The aim is to find, among 8 films that contain thallium, one with a band gap of 0.955 eV, give or take 0.100 eV. Candidates are calculated one by one with PBEsol in GPAW. The table below shows each candidate's mean nearest-neighbour distance, as found in earlier calculations.

| candidate | crystal structure | film | mean nearest-neighbour distance (Å) |
|---|---|---|---|
| MgTl2(0001) | – | 7 Å, Tl at the surface | 2.960 |
| TiTl2F6(11-20) | P-3m1 | 8.8 Å | 2.060 |
| TlAgSe2(11-20) | R3m | 4.3 Å | 2.557 |
| TlS(100) | I4/mcm | 11.5 Å | 2.724 |
| NaTlGeF6(110) | F-43m | 11.7 Å | 1.969 |
| Ga2InTl3C3(10-10) | P-62m | 21.4 Å | 2.361 |
| Tl2SnPbTe4(100) | C2/m | 7.4 Å | 3.039 |
| InTlSe2(101) | I4/mcm | 5.2 Å | 2.751 |

Previous results for films that contain thallium point to a simple pattern. Where the mean nearest-neighbour distance is larger, the band gap is mostly smaller, and the search follows that.

1. The search opens with TiTl2F6(11-20), and the result is 3.670 eV.
2. The result is above the target. Moving to a larger mean nearest-neighbour distance, we try TlS(100) (2.724 Å), which gives 0.864 eV.

This is the crystal we were looking for, found after two runs.